Which value of the share of P replaced by N gives InP (zinc blende) the required Young's modulus

We want the share of P replaced by N that brings the Young's modulus of InP (zinc blende) to 90.9 GPa, with a tolerance of 1.0 GPa. To find it, we run calculations with r2SCAN in the unnamed plane-wave code at several settings. Keep in mind that results can be obtained for 0, 25, 50, 75 and 100 % only, so those are the settings we can check.

Run one is at 0 % and yields 88.1 GPa.

We began at one end of the range and got a value below the target. The search can only continue in one direction now. Trying 25 % gives 93.3 GPa. The target of 90.9 GPa lies between the results for 0 % and 25 %, which are neighbours among the available settings, but neither result is within the tolerance. The closest is 25 %, with 93.3 GPa. A straight line between the two results would reach the target at about 13 %.